The question is which share of Zr replaced by Hf brings the lattice parameter a of La2Zr2O7 (Fd-3m) to 10.863 Å, within 0.004 Å. It is answered by MACE-MPA-0 calculations carried out with MACE 0.3.16. Runs are available at 0, 25, 50, 75 and 100 % and at no intermediate or further settings.

Starting at 75 %, the calculated value is 10.825 Å. The result is too low. A second run at 100 % is needed to see the direction of the change and gives 10.804 Å.

The straight line through the two most recent results crosses the target at about 30 %. At 25 %, the nearest setting available, the result is 10.865 Å. Since this is close enough to 10.863 Å, the search is complete.